Finding a crystal with a given band gap among crystals that contain zinc

Our task is to find a crystal. It should have a band gap of 5.55 eV, within 0.20 eV. The candidates are 12 crystals that contain zinc, and we calculate them one by one with PBE0 in VASP. Keep in mind how the structures were prepared. They were relaxed earlier with PBEsol.

The table below lists the mean atomic mass of every candidate. These values are already known.

```json
[
  {"candidate": "ZnSiN2 (Pna2_1)", "mean atomic mass (u)": 30.37},
  {"candidate": "Mg3ZnO4 (R-3m)", "mean atomic mass (u)": 25.29},
  {"candidate": "ZnO (zinc blende)", "mean atomic mass (u)": 40.69},
  {"candidate": "ZnAs2 (I4_122)", "mean atomic mass (u)": 71.74},
  {"candidate": "MgZnCd2S4 (Cm)", "mean atomic mass (u)": 55.34},
  {"candidate": "Zn4Te2SeS (Amm2)", "mean atomic mass (u)": 78.47},
  {"candidate": "MgZnSe2 (R-3m)", "mean atomic mass (u)": 61.91},
  {"candidate": "ZnSe (zinc blende)", "mean atomic mass (u)": 72.18},
  {"candidate": "TiZnO3 (R3c)", "mean atomic mass (u)": 32.25},
  {"candidate": "Sc4ZnCdO8 (F-43m)", "mean atomic mass (u)": 34.69},
  {"candidate": "ZnCdAs4 (F222)", "mean atomic mass (u)": 79.58},
  {"candidate": "Zn2TeSe (Pmn2_1)", "mean atomic mass (u)": 84.33}
]
```

Earlier work on crystals that contain zinc gives us a hint. If the mean atomic mass is higher, the band gap is mostly smaller. We follow this hint when choosing. Our first choice is TiZnO3. For it we obtain 5.20 eV. The value lies below the target. The next candidate should have a lower mean atomic mass. Mg3ZnO4 has 25.29 u, and it gives 5.85 eV. A linear estimate from the last two results places the target near a mean atomic mass of 28.50 u. The closest remaining candidate is ZnSiN2, at 30.37 u, giving 5.68 eV. This crystal is the one we wanted. The search ends after three runs.